### Finding the strain along [0001] under uniaxial stress that gives CoAgO2 (R-3m) a chosen minimum direct gap

The question is which strain along [0001] under uniaxial stress brings the minimum direct gap of CoAgO2 (R-3m) to 1.33 eV, within 0.01 eV. Runs with r2SCAN in the unnamed plane-wave code are used to find it. Runs could be carried out at -0.75, 0, +0.75 and +1.5 % and at no other setting.

The search begins at 0 %, which gives 1.31 eV. The first value falls below the target. A second run at +0.75 % is needed to find the direction, and it gives 1.26 eV. The search must go the other way. The run at −0.75 % gives 1.36 eV. The settings −0.75 % and 0 % are adjacent in the available range. The target, 1.33 eV, falls between their results. Neither result is within the tolerance, so no setting meets the target. The nearest result comes from 0 % and is 1.31 eV. Linear interpolation between the two places the target at about −0.30 %.